## Finding the pressure that gives Co3RuSi8 (C2/m) a chosen lattice parameter c

The question is: what pressure brings the lattice parameter c of Co3RuSi8 (C2/m) to 6.6495 Å, to within 0.0030 Å? The calculations use PBE in CP2K 2026.2. Only the following settings can be used in a run: 0, 1.5, 3, 4.5 and 6 GPa.

Run 1 is at 0 GPa and gives 6.6995 Å. The next run uses 3 GPa and gives 6.6661 Å. This choice follows from two facts: the value so far is too high, and pressure usually shortens the lattice parameters. A linear estimate from the last two runs puts the target near 4.5 GPa. We use the closest available setting, 4.5 GPa. It gives 6.6499 Å. The run at 4.5 GPa gives 6.6499 Å and meets the target. In total, three runs were made.

The table below lists all runs described above, in the order in which they were made.

| pressure (GPa) | c (Å) |
|---|---|
| 0 | 6.6995 |
| 3 | 6.6661 |
| 4.5 | 6.6499 |